Selecting from crystals of space group C2/c by effective electron mass

The question is which of 9 crystals of space group C2/c has an effective electron mass of 0.381 mₑ, within 0.010 mₑ. The effective electron mass is calculated for one candidate at a time with PBE in VASP. Earlier calculations provide the minimum direct gap for every candidate. These values are given in the following table.

\begin{tabular}{lr}
\hline
candidate & minimum direct gap (eV) \\
\hline
K2SiO3 & 2.7 \\
Ca3In2N4 & 0.8 \\
K2GeO3 & 2.6 \\
NaAlSi2O6 & 5.2 \\
ZrMo2O8 & 3.0 \\
K2CO3 & 3.8 \\
Rb3GaP2 & 1.2 \\
Ag2PbO2 & 1.7 \\
Cs4SnO4 & 2.4 \\
\hline
\end{tabular}

Earlier results show a trend for crystals of space group C2/c: those with a larger minimum direct gap mostly have a larger effective electron mass. Candidates are chosen with this in mind. The search starts with K2SiO3, for which the calculation gives 0.539 mₑ. Since the value exceeds the target, the next candidate should have a smaller minimum direct gap. The calculation for Cs4SnO4, whose minimum direct gap is 2.4 eV, gives 0.377 mₑ. The crystal thus meets the target of 0.381 mₑ, and the search concludes.